You wanted to know what pressure brings the minimum optical phonon frequency of LiGa2Pd (Heusler) to 180 cm⁻¹, give or take 2 cm⁻¹. I ran PBEsol calculations in VASP 6.6.1 to find out. Bear in mind that the only settings available for runs are 0, 5, 10 and 15 GPa.

I started at 15 GPa, which gave 189 cm⁻¹. The first run used a setting at one end of the range, and its result was too high. That leaves only the settings on one side, so I tried 10 GPa next, which gave 179 cm⁻¹. That falls within the tolerance, so no further runs were needed.